Screening of crystals that contain iodine for a wanted maximum zone-centre phonon frequency without LO shift

Among 8 crystals that contain iodine, one with a maximum zone-centre phonon frequency without LO shift of 310.6 cm⁻¹, within 10.0 cm⁻¹, is sought. The maximum zone-centre phonon frequency without LO shift is calculated for one candidate after another with r2SCAN+D3(BJ) in VASP 6.6.1. The candidates are listed below together with their mean nearest-neighbour distance, taken from earlier calculations.

```
candidate,structure,mean nearest-neighbour distance (Å)
BeI2,Ibam,2.42
AgI,P4/nmm,2.89
HgI,I4/mmm,2.70
SbI3,P6_3,2.80
AsI3,P6_3,2.59
AsI3,R-3,2.67
Be2AsI,P3m1,2.25
PI3,P6_3,2.47
```

Earlier results for crystals that contain iodine show that a larger mean nearest-neighbour distance mostly goes with a lower maximum zone-centre phonon frequency without LO shift. This is used to guide the choice.

The first candidate is BeI2, for which a maximum zone-centre phonon frequency without LO shift of 499.5 cm⁻¹ is obtained. As the value is too high, AsI3 (R-3) is calculated next, its mean nearest-neighbour distance being larger at 2.67 Å. The result is 205.7 cm⁻¹. A mean nearest-neighbour distance of about 2.58 Å is estimated for the target by a straight line through the last two points. AsI3 (P6_3), with 2.59 Å, comes nearest and yields 209.3 cm⁻¹. This is too low, so a crystal with a smaller mean nearest-neighbour distance is taken next: PI3, with 2.47 Å. It gives 303.6 cm⁻¹. With this result, the search is concluded. This crystal meets the target.